The goal is a Young's modulus of 85 GPa, within 7 GPa. There are 15 crystals of space group I-4m2 to choose from, and each is calculated with PET-OMat-S in UPET only when needed. Known from earlier calculations, the mean nearest-neighbour distance of each candidate is given in the following table.

| candidate | mean nearest-neighbour distance (Å) |
|---|---|
| LuMnCoSi2 | 2.4472 |
| Al2In3P5 | 2.4829 |
| YScIn2N4 | 2.2860 |
| Al3BiAs2 | 2.5541 |
| TiSi4C5 | 1.9118 |
| Si5Sn | 2.4209 |
| LaCoAuGe2 | 2.6905 |
| TiSiO4 | 1.8137 |
| CdCo4O5 | 2.0232 |
| YSc2InN4 | 2.2618 |
| AlGa2SbAs2 | 2.5344 |
| TiNiRuSi2 | 2.4175 |
| ZrTaCoSi2 | 2.4999 |
| Al2AgAsSe2 | 2.4922 |
| ScAl2N3 | 1.9551 |

In earlier results for crystals of space group I-4m2, crystals with a larger mean nearest-neighbour distance mostly show a lower Young's modulus. That is the rule used here to select candidates.

As a first candidate, Al2In3P5 gives 94 GPa.

Since the result is too high, we pick a crystal with a larger mean nearest-neighbour distance, namely AlGa2SbAs2 (2.5344 Å), and get 85 GPa.

Since the result lies within the tolerance, the search is over and this crystal is the one sought.